### A crystal with a chosen shear modulus among crystals that contain titanium

We looked for a crystal among 14 crystals that contain titanium whose shear modulus is 64.35 GPa, within 4.00 GPa, calculating one candidate at a time using PET-OMat-S in UPET. For reference, here is the mean nearest-neighbour distance of every candidate, taken from previous calculations.

| candidate | mean nearest-neighbour distance (Å) |
|---|---|
| Ti7CN6 (R-3m) | 2.13 |
| TiTaN (Cmmm) | 2.09 |
| ZrHfTi3N5 (Imm2) | 2.16 |
| Ti4AlSiC2 (P-6m2) | 2.28 |
| Ti3Al2Mo3C4 (P3m1) | 2.22 |
| HfTiTa2Si8 (P2) | 2.57 |
| TiAlCN (P4/mmm) | 2.11 |
| HfTi2Nb3C6 (C2/m) | 2.20 |
| TiNbCo4 (P4_122) | 2.48 |
| Hf2Ti2VN5 (I4mm) | 2.12 |
| Ti2CoRuSi8 (P2/m) | 2.43 |
| TiCoPd3Si10 (R3m) | 2.44 |
| TiTaVC3 (P3m1) | 2.15 |
| Hf2TiRuN4 (Pmmm) | 2.19 |

Earlier results for crystals that contain titanium show that those with a larger mean nearest-neighbour distance mostly have a lower shear modulus. This guides the choice of the next candidate.

First in line is Hf2Ti2VN5. Its shear modulus is 140.24 GPa.

That is too high, so a crystal with a larger mean nearest-neighbour distance comes next: Ti2CoRuSi8, with a mean nearest-neighbour distance of 2.43 Å. It gives 63.37 GPa.

This crystal meets the target of 64.35 GPa and is the one we wanted. The search took two runs.